Matching a desired formation energy within a set of crystals that contain hafnium

The question here is which of 8 crystals that contain hafnium has a formation energy of −0.8077 eV/atom, to within 0.1000 eV/atom. I calculated the formation energy of the candidates one after another with MS2, using GPAW 26.7.0. The mean nearest-neighbour distance of every candidate is known from earlier calculations and is given in the following table.

```
candidate              mean nearest-neighbour distance (Å)
HfMo (CsCl type)                                     2.849
BaSrHf2O6 (Fm-3m)                                    2.246
BaHfN2 (P4/nmm)                                      2.229
HfTeF2 (P4/mmm)                                      2.237
HfRhAs (half-Heusler)                                2.607
HfO2 (I4_1/amd)                                      2.061
HfPbN2 (P4/nmm)                                      2.119
CaHfN2 (P4/nmm)                                      2.116
```

The choice of candidates was guided by earlier results for crystals that contain hafnium, in which a larger mean nearest-neighbour distance was mostly accompanied by a higher formation energy. The search opened with HfPbN2, which yielded −0.6791 eV/atom. This is too high, so I turned to a crystal with a smaller mean nearest-neighbour distance: HfO2, whose mean nearest-neighbour distance is 2.061 Å. It gave −3.4933 eV/atom. A linear estimate from the last two results places the target near a mean nearest-neighbour distance of 2.116 Å. The nearest remaining candidate is CaHfN2, with 2.116 Å, which gave −1.4023 eV/atom. The search did not yield a crystal with the target value of −0.8077 eV/atom. From the trend in my results and the rule I followed, the mean nearest-neighbour distance of such a crystal should lie between 2.116 Å and 2.119 Å, but no candidate that I have not yet computed falls there. The closest was HfPbN2, with −0.6791 eV/atom.